**Finding the biaxial strain in the (0001) plane at which Sb2S3 (R-3m) reaches the wanted maximum zone-centre phonon frequency without LO shift**

This report tracks a search for the biaxial strain in the (0001) plane that brings the maximum zone-centre phonon frequency without LO shift of Sb2S3 (R-3m) to 296 cm⁻¹ within 1 cm⁻¹, using LDA in SIESTA. Only the settings -0.75, 0, +0.75 and +1.5 % are available for runs.

Run 1 at 0 % gives 292 cm⁻¹. Too low. One point gives no direction, so the second run is at +1.5 %, giving 284 cm⁻¹.

The last two runs, joined by a straight line, point to about -0.75 %. The nearest setting available is -0.75 %, which gives 296 cm⁻¹. This is close enough to the target, and the search ends after three runs.